Among 12 crystals of space group P4/mmm that contain chlorine, we want the one whose formation energy lies within 0.050 eV/atom of −0.848 eV/atom. We calculate the formation energy for one candidate at a time with PET-OMat-S, using UPET.

The mean nearest-neighbour distances of the candidates, known from earlier calculations, are as follows:

| candidate | mean nearest-neighbour distance (Å) |
|---|---|
| CsSnI2Cl | 3.231 |
| KCuCl2 | 2.877 |
| NaHgCl2 | 2.936 |
| LiCuCl2 | 2.797 |
| CsSnBrCl2 | 3.076 |
| Au4BN2Cl | 2.028 |
| NaAuCl2 | 2.750 |
| MgCuPCl | 2.436 |
| NaCuCl2 | 2.667 |
| K3BaSe2Cl | 3.233 |
| K2BrCl | 3.280 |
| CsRbPb2Cl6 | 3.090 |

For crystals of space group P4/mmm that contain chlorine, previous results indicate that the formation energy mostly falls as the mean nearest-neighbour distance rises: a larger mean nearest-neighbour distance tends to mean a lower formation energy. The choice of candidate follows this trend. The first candidate is Au4BN2Cl, and its formation energy comes out at 0.464 eV/atom. To bring the value down toward the target, we try a larger mean nearest-neighbour distance. LiCuCl2, at 2.797 Å, gives −0.864 eV/atom. This crystal meets the target of −0.848 eV/atom within the tolerance, so it is the one we were looking for, found after two runs.